A Young's modulus of 192.87 GPa, to within 7.00 GPa, is the aim of a search among 12 crystals that contain nickel. Candidates are calculated one at a time with PET-OMat-S in UPET 0.3.1. The candidates are listed below together with their volume per atom, taken from earlier calculations.

```
candidate             volume per atom (Å³)
NiAg (P4/mmm)                        14.11
NiCuAg2Au4Sn4 (C2/m)                 19.79
AlNi (CsCl type)                     12.02
V2Ni5Pd5 (Pmmm)                      13.03
NbNi4Sn (F-43m)                      13.30
Ti4CoNiCu2 (P2_1/m)                  13.89
Zr2ZnAl2Ni (C2/m)                    16.98
Mn5Ni2Pt3 (P4/mmm)                   13.90
FeCo2NiB2 (Cm)                        8.77
Co3Ni2Ru (Pmmm)                      11.39
NiCu2Sn (F-43m)                      13.84
NiCu2PtSi4 (Pm)                      13.77
```

The choice is guided by earlier results for crystals that contain nickel, in which those with a larger volume per atom mostly have a lower Young's modulus.

A Young's modulus of 152.44 GPa is obtained for the first candidate, Ti4CoNiCu2. Too low a value is obtained, so the search moves to a smaller volume per atom. For AlNi, with 12.02 Å³, the result is 190.79 GPa. This crystal matches the target of 192.87 GPa, and the search is stopped.